We want the maximum zone-centre phonon frequency without LO shift of TiO2 (P6_3/mmc) to come to 1002.49 cm⁻¹, give or take 6.00 cm⁻¹, and we look for the pressure that does this. Each run is a PBEsol calculation in VASP. Only 0, 2, 4, 6 and 8 GPa can be chosen as settings for a run.

The first run, at 8 GPa, gives 1115.52 cm⁻¹. The first run used a setting at one end of the range, and its value came out too high. That leaves only settings on one side, so the next run uses 4 GPa, which gives 1062.33 cm⁻¹. A straight line through the last two runs reaches the target at about −0.5 GPa. The nearest setting available is 0 GPa, and it gives 1002.55 cm⁻¹. Since this lies within the tolerance, we stop here.

All the runs above appear in the table below, in the order in which they were performed.

| pressure (GPa) | max. phonon at Γ, no LO shift (cm⁻¹) |
|---|---|
| 8 | 1115.52 |
| 4 | 1062.33 |
| 0 | 1002.55 |